**A search among crystals of space group P4/mmm for a given mean nearest-neighbour distance**

Which of 10 crystals of space group P4/mmm has a mean nearest-neighbour distance of 2.0987 Å, within 0.0400 Å? To find out, we calculate the mean nearest-neighbour distance of one candidate after another with BLYP in SIESTA 5.4.2.

The mean atomic mass of each candidate is already known and is listed in the following table.

```
candidate   mean atomic mass (u)
TaPb2BiO6                   90.0
La2ZnAg                    112.8
CoAgO2                      49.7
Sr2ZrNbO6                   45.5
ZrTiPb2O6                   64.9
SrCaCo2O4                   38.7
Na2Li4HgPb                  60.2
CaCoO2                      32.8
Sr2HfNbO6                   54.3
TiSnPb2O6                   67.7
```

For crystals of space group P4/mmm, previous results indicate that the mean nearest-neighbour distance is mostly larger where the mean atomic mass is higher. This trend is used to choose candidates.

A first calculation, for TiSnPb2O6, yields 2.1862 Å. That is above the target, so we choose ZrTiPb2O6, whose mean atomic mass of 64.9 u is lower. It gives 2.1891 Å. The step to ZrTiPb2O6 increased the distance to the target. Clearly the mean atomic mass does not account for everything, so we continue. To bring the value down, we go to a lower mean atomic mass. The candidate Na2Li4HgPb, at 60.2 u, gives 3.0290 Å. For Na2Li4HgPb the value moved the wrong way, which shows that the mean atomic mass is not the only factor. The search continues from here. To bring the value down, we go to a lower mean atomic mass. The candidate CaCoO2, at 32.8 u, gives 2.0852 Å. This crystal is the one sought, and the search ends with four runs in total.